We want to find the share of Ga replaced by Al at which GaN (wurtzite) attains a density of 6.01 g/cm³, to within 0.10 g/cm³. This is done with a series of calculations using PBEsol+D3(BJ) in GPAW. For this question we are restricted to runs at 0, 33.3, 66.7, 83.3 and 100 %.

The search opens with a run at 33.3 %, and the result is 5.15 g/cm³.

This is too low, and a single run does not tell us which way to move, so a second run is made at 66.7 %. It gives 4.26 g/cm³.

A straight line through the last two runs reaches the target at about 1 %. The nearest available setting is 0 %, and there the result is 5.96 g/cm³.

Since this is within the tolerance, no further runs are needed, and the search ends after three runs.